At what pressure does CrSi2 (P6_422) have a maximum zone-centre phonon frequency without LO shift of 482.5 cm⁻¹, within 0.8 cm⁻¹? This is determined by calculation, using PBE in Quantum ESPRESSO. Only the settings 0, 1.5, 3 and 4.5 GPa are available for calculation.

The first run, at 3 GPa, gives 477.3 cm⁻¹. Too low, and the direction is not yet known, so a second point was taken at 0 GPa, giving 466.8 cm⁻¹. Drawing a straight line through the two most recent results puts the target near 4.5 GPa. At 4.5 GPa, the closest available setting, the result is 482.4 cm⁻¹. The result is within tolerance of the target of 482.5 cm⁻¹, and the search closes here.